The aim is to find the share of Cr replaced by Pt at which the net spin moment per atom of CrSe2 (single layer) reaches 0.72 μB, within 0.03 μB. This is determined from r2SCAN calculations in the unnamed plane-wave code. Before the present calculations, each structure was relaxed with PBE. Results can be obtained for 0, 25, 50 and 75 %, and for no setting in between or beyond.

The search begins at 75 %, which gives 0.20 μB. Starting from an extreme setting gave a value that is too low. That leaves settings on one side only, and the next run, with 50 %, gives 0.42 μB. The last two runs define a straight line that meets the target at about 16 %. Running at the nearest available setting, 25 %, gives 0.59 μB. A linear estimate based on the last two runs gives roughly 6 %. The next run uses 0 %, nearest to that, and yields 0.74 μB. The result lies close enough to the target of 0.72 μB, so no further run is needed.

The table lists the runs above in the sequence in which they were made.

| share replaced (%) | net moment per atom (μB) |
|---|---|
| 75 | 0.20 |
| 50 | 0.42 |
| 25 | 0.59 |
| 0 | 0.74 |